# Search over biaxial strain in the (0001) plane for a chosen strain normal to the plane in In4Se3S (P3m1)

The aim is to find the biaxial strain in the (0001) plane at which the strain normal to the plane of In4Se3S (P3m1) reaches -1.1 %, to within 0.1 %. The strain normal to the plane is calculated with MACE-MPA-0+D3(BJ) in MACE. Calculations are available only at the following settings: -2, -1, +1 and +2 %.

Starting at -2 %, the result is 0.9 %. It is known that a crystal that is stretched in a plane usually gets thinner across it. With the current value too high, the next run therefore uses +1 % and returns -0.5 %.

A linear estimate from the last two runs puts the target at about +2.3 %. The closest setting available is +2 %, and it gives -1.1 %. The result agrees with the target of -1.1 % within the tolerance, so the search stops here.

The table below lists every run described above, in the order in which it was carried out.

| strain (%) | normal strain (%) |
|---|---|
| -2 | 0.9 |
| 1 | -0.5 |
| 2 | -1.1 |